### TaNbN2 (P321): choice of share of Nb replaced by V for a target lattice parameter a

PET-OMAD-S calculations in UPET 0.3.1 are used to find the share of Nb replaced by V that gives TaNbN2 (P321) a lattice parameter a of 5.1931 Å. A result within 0.0070 Å counts as a match. No setting other than 0, 33.3, 66.7 and 100 % is open for a run.

The first run, at 33.3 %, gives 5.1424 Å. The value lies below the target. A second point is needed. At 0 %, the result is 5.1949 Å. This is within the tolerance of the target. The search ends.